**Finding the biaxial strain in the (0001) plane at which Ge6SnPb (P3m1) reaches a target volume per atom**

At which biaxial strain in the (0001) plane the volume per atom of Ge6SnPb (P3m1) comes to 26.36 Å³, within 0.04 Å³, is settled here by calculations with LDA in GPAW 26.7.0. Within this work, runs are possible at 0, +0.75, +1.5 and +2.25 % and at no other settings.

The first run, at 0 %, gives 25.52 Å³. It is known that stretching a crystal usually gives it more volume. With the present value too low, the next run therefore uses +0.75 %, which yields 25.80 Å³.

The last two runs, joined by a straight line, place the target at about +2.25 %. At +2.25 %, the nearest setting to that, the result is 26.35 Å³. This is within the tolerance, so the search ends here.